The aim is to find, among 10 films that contain hydrogen, a crystal whose ionisation energy is 3.9 eV to within 0.1 eV. Candidates are calculated one after another using PBEsol in Quantum ESPRESSO 7.5. The table below lists the band gap of each candidate, taken from previous calculations.

| candidate | crystal structure | film | band gap (eV) |
|---|---|---|---|
| BaCaH2Cl2(100) | – | 9 Å, Ca at the surface | 3.8 |
| Ge4H(111) | – | 13 Å, H-capped, H at the surface | 0.3 |
| CsHF2(100) | I4/mcm | 6.1 Å | 6.4 |
| Ca2HN(10-10) | P-3m1 | 9.0 Å | 1.3 |
| BaH2(010) | Pnma | 6.2 Å | 2.6 |
| Na2PtH6(111) | Fm-3m | 12.5 Å | 3.6 |
| KH(110) | rock salt | 11.9 Å | 2.6 |
| Rb4HCl3(110) | P4/mmm | 16.2 Å | 3.0 |
| InHO2(100) | Pmn2_1 | 4.9 Å | 1.6 |
| Cs2PtH6(110) | Fm-3m | 12.5 Å | 3.7 |

In earlier results for films that contain hydrogen, the band gap and the ionisation energy mostly rise together, so that a larger band gap tends to accompany a higher ionisation energy. This informs the choice of candidate.

Calculation begins with CsHF2(100), which gives 7.6 eV. The last value being too high, BaH2(010) follows, with a smaller band gap of 2.6 eV. It returns 3.6 eV. A straight line through the last two results puts the target at a band gap of about 2.9 eV. Of the remaining candidates, Rb4HCl3(110) comes closest (3.0 eV), and it gives 3.9 eV. With this result inside the tolerance, the crystal is identified and the search stops.